Which of these 13 crystals of space group P-3m1 reaches a volume per atom of 9.7 Å³? A miss of up to 1.0 Å³ is allowed. We compute the volume per atom of one candidate after another, using PBE in VASP. We start from the mean atomic mass, which is known for all candidates:

```
candidate  mean atomic mass (u)
Hf2B5                     58.72
BeTe5                    107.84
Cs2Si3                    70.02
AlO                       21.49
In2TeO2                   77.85
Si2B3                     17.72
Hf                       178.49
Al3NiPd2                  58.75
PbTeS4                    77.17
Hg2S3                     99.47
Ge2Sb2S                   84.17
La2Pb                    161.67
GeSb4Te4                 118.90
```

Among crystals of space group P-3m1, a higher mean atomic mass mostly goes with a larger volume per atom. We use this to choose the next candidate. First up is La2Pb, with a result of 39.5 Å³. This is above the target. Next comes AlO, whose mean atomic mass is lower: 21.49 u. It gives 14.9 Å³. A lower mean atomic mass should bring the value down. So we try Si2B3, at 17.72 u. The result is 9.4 Å³. That is the crystal we wanted. It took three runs.